For SiC (zinc blende), the share of Si replaced by Ge is sought at which the transverse speed of sound comes to 4.888 km/s, with a tolerance of 0.100 km/s. Each run uses PET-OMAD-S as implemented in UPET. The available runs are restricted to the settings 0, 25, 50, 75 and 100 %.

The initial run is made at 0 % and gives 7.327 km/s. Because the initial run was made at the extreme setting and its value was too high, the search could continue in one direction only. At 50 % the value is 5.814 km/s.

The last two results, joined by a straight line, reach the target at roughly 81 %. At 75 %, the nearest available setting, the result is 5.313 km/s. Drawing a straight line through the two most recent results gives about 96 % for the target. The run at 100 %, the nearest available setting, gives 4.888 km/s. This lies within the tolerance, and the search is complete after four runs.